Sought is the pressure that brings the volume per atom of TiWC (P3m1) to 12.08 Å³, to within 0.02 Å³, as calculated with PBEsol in GPAW. The setting must be one of 0, 2.5, 5 and 10 GPa, as no other runs are possible.

A first calculation at 10 GPa yields 11.88 Å³. Here the value is too low. It is known that pressure lowers the volume per atom, so 5 GPa is chosen next. The run gives 12.08 Å³. The search therefore ends here, after two runs, with a result close enough to 12.08 Å³.